Matching a target lattice parameter a in HfSeS (single layer) by varying the share of Se replaced by Te

The lattice parameter a of HfSeS (single layer) is to be brought to 6.4357 Å, within 0.0090 Å. The required share of Se replaced by Te is found by runs with PBE, done in CP2K. Runs are possible only at 0, 33.3, 50, 83.3 and 100 %.

The first run is made at 0 %. It gives 6.3773 Å. Too low a value was returned by the first run. That run had been made at an extreme setting. For this reason the remaining candidates all lie on one side, and 50 % is taken next. The result is 6.4665 Å. From a linear estimate, the target is expected near 33 %. So 33.3 % is used, as the closest setting. The result is 6.4333 Å. This is within the tolerance, and the search ends.